## Finding a crystal with the wanted minimum direct gap among crystals of three elements

Goal: find which of 12 crystals of three elements comes to a minimum direct gap of 1.60 eV, within 0.10 eV. I ran vdW-DF-C09 in SIESTA, one candidate after another. Structure relaxation was done earlier with PBEsol, and I kept those structures here. Known mean atomic mass of the candidates:

```
candidate         structure  mean atomic mass (u)
Mg2ZnO3                C2/m                    27
Ga3AlN4                  Pm                    37
GaAlP2                P-4m2                    40
GaInN2                I-42d                    53
ZrSi5N8                  Pm                    25
SnSiO4                   C2                    35
Ga5In3P8                 Pm                    59
CsPbBr3    cubic perovskite                   116
AlCuO2             P6_3/mmc                    31
KFeSe2                 C2/c                    63
ScTaO4                 P2/c                    48
Si6Ge7Sn                 C2                    57
```

In earlier results for crystals of three elements, the minimum direct gap is mostly smaller when the mean atomic mass is higher. This trend guides the choice.

1. The first candidate is ZrSi5N8, and its minimum direct gap comes out as 2.68 eV.
2. Since the result is above the target, I picked ScTaO4, with a higher mean atomic mass of 48 u. Its result is 4.07 eV.
3. The result for ScTaO4 moved away from the target, against the rule of thumb, so mean atomic mass is not all that counts. I continued the search. To bring the value down I chose CsPbBr3, with a higher mean atomic mass (116 u). It gives 1.51 eV.

This is the crystal I was looking for, so the search ends here.